# Finding the pressure that gives InP (zinc blende) a chosen minimum direct gap

This section searches for the pressure that brings the minimum direct gap of InP (zinc blende) to 0.562 eV, to within 0.020 eV, using PBEsol calculations in VASP. Only the settings 0, 2, 4 and 6 GPa are available for runs.

The first run, at 6 GPa, gives 0.969 eV. The search began at the edge of the available settings, where the result came out too high. This leaves one direction open, and the run with 2 GPa gives 0.716 eV.

A linear estimate from the last two results places the target near -0.4 GPa, so the next run is at 0 GPa, the closest setting. It gives 0.566 eV. The result lies within the tolerance, and the search stops here.